For B2PN (P-4m2), we look for the biaxial strain in the (001) plane that brings the mean nearest-neighbour distance to 1.746 Å, allowing a deviation of 0.001 Å, and we do so by running r2SCAN calculations in VASP. In answering this, we are restricted to the settings at which a run can be made, namely -1.5, -1, -0.5 and 0 %.

We begin at 0 %, where the calculation yields 1.751 Å.

So far the result is too high. Physics tells us that stretching a crystal usually moves its atoms apart, and following that hint we move to -1 %, where the value comes out at 1.742 Å.

By a linear estimate from the last two runs, the target should lie at about -0.56 %. The run at -0.5 %, the nearest setting available, gives 1.746 Å.

That falls within the tolerance, so no further runs are needed, and the search is complete after three runs.